Finding the pressure at which CdAs2O6 (P-31m) reaches a target lattice parameter a

We search for the pressure at which the lattice parameter a of CdAs2O6 (P-31m) equals 4.890 Å within 0.002 Å, using PBEsol in Quantum ESPRESSO. Runs can only be done at 0, 1.5, 3 and 6 GPa. Nothing in between is available.

A first run at 0 GPa gives a value of 4.898 Å. We know that pressure usually shortens the lattice parameters. With the value so far too high, the next setting to try is 1.5 GPa. It gives 4.889 Å.

This lies within the tolerance, and the search ends. Between the runs, interpolation gives about 1.33 GPa as the point of exactly 4.890 Å.